## Biaxial strain in the (001) plane as a control on the maximum zone-centre phonon frequency without LO shift of Si3GeO8 (Cmmm)

Which biaxial strain in the (001) plane gives Si3GeO8 (Cmmm) a maximum zone-centre phonon frequency without LO shift of 884.20 cm⁻¹, within 2.00 cm⁻¹, is the question here, and calculations with PBEsol in VASP 6.6.1 settle it. We restrict the runs to -0.5, 0, +0.5 and +1 %, and no intermediate settings are computed.

The search starts at +1 %, where the result is 880.26 cm⁻¹. With the first run at the edge of the range and its value too low, every remaining candidate lies on one side. The search turns to 0 % and obtains 899.90 cm⁻¹.

Since the runs at 0 % and +1 % bracket the target, we try +0.5 %, which lies between them, and obtain 890.17 cm⁻¹. The neighbouring settings +0.5 % and +1 % give results on either side of 884.20 cm⁻¹, but neither falls within the tolerance. The closer of the two is +1 %, with 880.26 cm⁻¹. A straight line between the two results reaches the target at about +0.80 %.